The problem is to find which of 12 crystals that contain indium has a minimum direct gap of 0.65 eV, within 0.10 eV. The minimum direct gap is calculated with RPBE in SIESTA 5.4.2, for one candidate at a time.

The volume per atom of each candidate is known from earlier calculations and is listed in the following table.

\begin{tabular}{lrr}
\hline
candidate & structure & volume per atom (Å³) \\
\hline
GaIn3P4 & R3m & 26.1 \\
ScInO3 & R32 & 13.0 \\
In2O3 & R-3c & 13.9 \\
AlIn3N4 & Pmm2 & 15.0 \\
Al6InSb7 & R3m & 32.0 \\
GaInCu2O4 & P-3m1 & 13.4 \\
In4AsP3 & P-43m & 28.3 \\
Sc2InN3 & Immm & 12.3 \\
Ga3InN4 & Pm & 13.2 \\
AlGaInN3 & Imm2 & 10.8 \\
Sc2AlInO6 & R3 & 11.7 \\
GaInO3 & R32 & 12.1 \\
\hline
\end{tabular}

Among crystals that contain indium, a larger volume per atom has mostly gone together with a smaller minimum direct gap in earlier results. We use this tendency to choose among the candidates. We begin with Sc2AlInO6, for which the calculation gives 3.44 eV. As the result is too high, we proceed to Al6InSb7, whose volume per atom of 32.0 Å³ is larger. The calculation gives 0.66 eV. This meets the requirement, and the search is complete after two runs.